The aim is to find, among 10 crystals that contain copper, one whose elastic constant C12 equals 116 GPa within 7 GPa. Candidates are calculated one at a time with PET-OMAD-S, using UPET.

Earlier calculations provide the formation energy of each candidate, listed as follows.

```json
[
  {"candidate": "ScCuAs2", "structure": "P4/nmm", "formation energy (eV/atom)": -0.759},
  {"candidate": "Ca2CdCuS4", "structure": "P4/mmm", "formation energy (eV/atom)": -1.140},
  {"candidate": "CuAsS2", "structure": "P3m1", "formation energy (eV/atom)": -0.168},
  {"candidate": "K3Cu3P2", "structure": "R-3m", "formation energy (eV/atom)": -0.305},
  {"candidate": "Cs2CuSbBr6", "structure": "P4/mmm", "formation energy (eV/atom)": -1.112},
  {"candidate": "In3Cu2", "structure": "P-3m1", "formation energy (eV/atom)": 0.037},
  {"candidate": "HfTaCu2", "structure": "P-6m2", "formation energy (eV/atom)": 0.237},
  {"candidate": "V3Cu", "structure": "Cu3Au type", "formation energy (eV/atom)": 0.114},
  {"candidate": "CuRuMo2", "structure": "P4mm", "formation energy (eV/atom)": 0.218},
  {"candidate": "NbCu3Se4", "structure": "I-42m", "formation energy (eV/atom)": -0.317}
]
```

Among crystals that contain copper, a higher formation energy mostly goes with a higher elastic constant C12, according to earlier results. The search uses this trend.

We start with CuAsS2, which gives 69 GPa.

The value is too low. We therefore turn to V3Cu, whose formation energy is higher at 0.114 eV/atom, and obtain 182 GPa.

A straight line through the two most recent results meets the target at a formation energy near -0.051 eV/atom. The nearest remaining candidate, In3Cu2 with 0.037 eV/atom, gives 73 GPa.

No untried candidate has a formation energy in the interval from 0.037 eV/atom to 0.114 eV/atom, which is where the results and the search rule locate the wanted crystal. The search therefore stops here. The nearest result was that of In3Cu2, 73 GPa.